Problem: at which shear strain between [010] and [001] does the mean nearest-neighbour distance of AgAu (Pm) reach 2.8461 Å, within 0.0004 Å? We answer this with PBEsol calculations in VASP 6.6.1. Calculations are available only at the following settings: 0, +0.75, +1.5 and +2.25 %.

To start, we try 0 %, which gives 2.8508 Å. Here the first result is too high, and it came from an extreme setting. That leaves settings on one side only. Taking +0.75 % next, we obtain 2.8484 Å.

Drawing a straight line through the last two points gives an estimate of about +1.47 %. We run the nearest setting, +1.5 %, and get 2.8459 Å. We have reached the target of 2.8461 Å within the tolerance, so we stop.